Using LDA in CP2K 2026.2, I look for the thickness of a film with (0001) faces at which the ionisation energy of MgSnO3 (R-3) equals 6.196 eV, within 0.002 eV. Runs are available at 4.7, 9.4, 14.1 and 18.8 Å and at no other setting.

My first run, at 9.4 Å, gives 6.170 eV. Too low, but from one point I do not know which way to move. A second run at 4.7 Å gives 5.648 eV. Since the last step went the wrong way, I go to the other side, to 14.1 Å, and obtain 6.192 eV. I moved in the right direction but fell short, so the next run is at 18.8 Å, further on. It gives 6.197 eV. This is close enough. The answer is 18.8 Å, with 6.197 eV.

All runs from this section appear in the table below, in the same order as I made them.

```
thickness (Å),ionisation energy (eV)
9.4,6.170
4.7,5.648
14.1,6.192
18.8,6.197
```